The aim is to identify, among 9 gold-doped crystals, a crystal whose maximum gap near the Fermi level is 0.48 eV to within 0.06 eV. Candidates are calculated one after another with r2SCAN+D3(BJ) using the unnamed plane-wave code. Each candidate's change in volume per atom has already been calculated. The values are given in the table below.

| candidate | crystal structure | defect | change in volume (%) |
|---|---|---|---|
| Sb2Te3 | R-3m | Au-doped, cell of 35 atoms | -2.453 |
| GaN | wurtzite | Au-doped, cell of 36 atoms | 1.936 |
| GaSe | P-6m2 | Au-doped, cell of 32 atoms | -0.533 |
| MgGeO3 | R-3 | Au-doped, cell of 40 atoms | 2.678 |
| ZnGa2S4 | P-42m | Au-doped, cell of 28 atoms | 1.423 |
| SiC | wurtzite | Au-doped, cell of 72 atoms | 1.276 |
| CuSbS2 | Pnma | Au-doped, cell of 32 atoms | 1.426 |
| HgO | Pnma | Au-doped, cell of 32 atoms | -1.252 |
| ZnO | wurtzite | Au-doped, cell of 36 atoms | 1.524 |

The search draws on a tendency seen in earlier results for gold-doped crystals, where those with a larger change in volume per atom mostly also have a larger maximum gap near the Fermi level.

1. For Au-doped CuSbS2, the first crystal calculated, the maximum gap near the Fermi level is 1.01 eV.
2. The value is above the target. Next comes a crystal with a smaller change in volume per atom: Au-doped GaSe, at -0.533 %. Its result is 0.73 eV.
3. A linear estimate from the last two results places the target near a change in volume per atom of -2.282 %. The closest remaining candidate is Au-doped Sb2Te3, at -2.453 %, which yields 0.50 eV.

The result is close enough to 0.48 eV, so this is the crystal that was looked for. The search took three runs.